### Search over thickness of a film with (0001) faces for a target minimum direct gap of SiO2 (P3_121)

This section determines the thickness of a film with (0001) faces for which SiO2 (P3_121) has a minimum direct gap of 3.74 eV, with a tolerance of 0.01 eV. The calculations were done with GPAW 26.7.0 at the PW91 level. All calculations used geometries relaxed beforehand with PBE. Calculations are available only at the following settings: 5.5, 7.4, 9.2 and 11 Å.

At 5.5 Å, the calculated value is 3.69 eV.

Starting from an end setting gave a result that is too low. The search therefore proceeds in the one direction left open, to 7.4 Å, where the result is 3.74 eV.

At 7.4 Å, the value of 3.74 eV meets the target. No further runs are needed.